Determination of the biaxial strain in the (001) plane that gives Li2TaNbO6 (C2) a specified volume per atom

The search concerns Li2TaNbO6 (C2) and asks which biaxial strain in the (001) plane brings its volume per atom to 12.035 Å³, within 0.040 Å³. The answer is obtained from PBE calculations in SIESTA 5.4.2. Calculations are available only at -1.5, -0.75, 0, +0.75 and +1.5 %.

Initially, a run is made at −0.75 %. It returns 12.243 Å³.

Because stretching a crystal usually gives it more volume, a value that is too high points to −1.5 % as the next setting. This run gives 12.047 Å³. The value is thus close enough to the target of 12.035 Å³, and the search concludes.